Calculations with LDA in SIESTA are made for one candidate at a time to find which of 9 films with (10-10) faces has an electron affinity of 4.187 eV to within 0.070 eV. Structures used here come from an earlier relaxation with PBE.

Earlier calculations give the following values of band gap for the candidates.

| candidate | crystal structure | film | band gap (eV) |
|---|---|---|---|
| Zn3Cd3TeSe3S2(10-10) | P31m | 12.6 Å | 1.5 |
| MgO(10-10) | wurtzite | 11.5 Å | 2.7 |
| SiC(10-10) | P6_3mc | 10.7 Å, H-capped | 2.5 |
| Rb2SnF6(10-10) | P-3m1 | 10.7 Å | 5.0 |
| HgTe(10-10) | P3_221 | 15.1 Å | 0.9 |
| ZnSe(10-10) | wurtzite | 10.5 Å | 1.7 |
| GaAs(10-10) | wurtzite | 10.5 Å | 0.9 |
| Sc2AlN3(10-10) | P-3m1 | 5.4 Å | 1.7 |
| ZnS(10-10) | P6_3mc | 4.4 Å | 0.6 |

Among films with (10-10) faces, a larger band gap has mostly gone with a smaller electron affinity in earlier results, and the search uses this to choose the next candidate.

1. Run 1: HgTe(10-10), 4.486 eV.
2. Above target. The next candidate, ZnSe(10-10), has a larger band gap of 1.7 eV and returns 4.158 eV.

The value agrees with 4.187 eV within tolerance, which identifies this crystal as the one being searched for.